The biaxial strain in the (001) plane at which Y2CdS4 (spinel) attains a given volume per atom

At what biaxial strain in the (001) plane does the volume per atom of Y2CdS4 (spinel) come to 25.549 Å³, within 0.060 Å³? This is settled by calculations with PET-OMat-S in UPET 0.3.1. Calculations are available only at -3, -1.5, 0, +1.5 and +3 %.

At 0 %, the first run yields 25.727 Å³.

It is known that stretching a crystal usually gives it more volume. As the current value is too high, the next run uses −3 % and gives 25.043 Å³.

Since the target falls between the results at −3 % and 0 %, the next run is at −1.5 %, which gives 25.405 Å³.

The search ends without a match. The settings −1.5 % and 0 % are neighbours whose results bracket the target of 25.549 Å³, though both miss the tolerance. The closest result is that of −1.5 %, at 25.405 Å³, and a linear estimate puts the target at about −0.8 %.